The strain along [0001] under uniaxial stress at which the transverse strain of Al2GaInO6 (R3) attains -0.18 %, to within 0.04 %, is to be determined. For this purpose, calculations are carried out with r2SCAN using the unnamed code. The settings open to calculation are restricted to -2, -1, +1 and +2 %.

At -1 %, the first run yields 0.21 %. The value obtained so far is too high. Since a crystal that is stretched in one direction usually shrinks across it, the next run is made at +2 %, which gives -0.40 %. A linear estimate from the last two runs places the target at about +0.9 %. The run is therefore made at +1 %, the nearest available setting, and yields -0.20 %. Since this falls within the tolerance, the search is complete, three runs having been made.

The complete set of runs discussed above is given in the table that follows, arranged in the order of execution.

```
strain (%)  transverse strain (%)
-1                           0.21
2                           -0.40
1                           -0.20
```